Among 11 sheets that contain sulfur, one with an electron affinity within 0.1 eV of 4.7 eV is sought. Calculations with PBEsol in GPAW 26.7.0 are run for one candidate at a time. Before these calculations, the crystal structures had been relaxed with r2SCAN+D3(BJ).

Earlier calculations give the band gap for every candidate, as listed here.

| candidate | form | band gap (eV) |
|---|---|---|
| WMoSe3S | 2 layers | 1.1 |
| TiSn2S6 | 2 layers | 0.5 |
| Hf3SeS5 | 2 layers | 1.0 |
| MoS2 | single layer | 1.7 |
| HfSeS | 5 layers | 0.5 |
| HfS3 | 3 layers | 1.0 |
| HfS2 | 2 layers | 1.1 |
| HfTiS4 | 2 layers | 0.3 |
| Hf2SnS6 | 2 layers | 1.0 |
| Pt2SnSe4S2 | 2 layers | 1.3 |
| InS | 2 layers | 1.3 |

Within sheets that contain sulfur, earlier results point to a smaller electron affinity for those with a larger band gap, in most cases. This serves as a guide in the search.

1. The search begins with TiSn2S6, which gives 5.9 eV.
2. Since the value is above the target, a candidate with a larger band gap is chosen: InS, at 1.3 eV. Its result is 4.8 eV.

This is the crystal that was looked for, so the search ends here.